### Mean nearest-neighbour distance of Ni2SiGe (Pmn2_1) and the biaxial strain in the (001) plane required for a given value

At what biaxial strain in the (001) plane does the mean nearest-neighbour distance of Ni2SiGe (Pmn2_1) reach 2.3034 Å, within 0.0010 Å? Calculations with PET-MAD-S 1.6 in UPET are used to answer this. The settings open to calculation are restricted to -1.5, 0, +1.5 and +3 %.

The search begins at 0 %, which gives 2.2962 Å. The value so far is too low. Since stretching a crystal usually moves its atoms apart, the next setting is +3 %, which gives 2.3108 Å. Linear estimation from the last two runs suggests +1.5 %. Taking the nearest available setting, +1.5 %, one obtains 2.3035 Å. That result lies within the tolerance, and the search is complete.